At which biaxial strain in the (110) plane does the minimum direct gap of Al2Ga3InP6 (P-4m2) come to 1.04 eV, within 0.01 eV? We find out with LDA in GPAW 26.7.0. Before these calculations we relax all structures with PBEsol. Our data set gives results at -3, -2, -1 and 0 % only.

The search starts at 0 %, with a result of 1.32 eV.

The first run used a setting at one end of the range and gave a value that is too high. Only settings on one side remain. The next run therefore uses −1 %, which gives 1.23 eV.

The linear estimate from the last two runs is about −3.1 %. The nearest setting we can use is −3 %. The result is 1.04 eV.

This is close enough. We end the search here.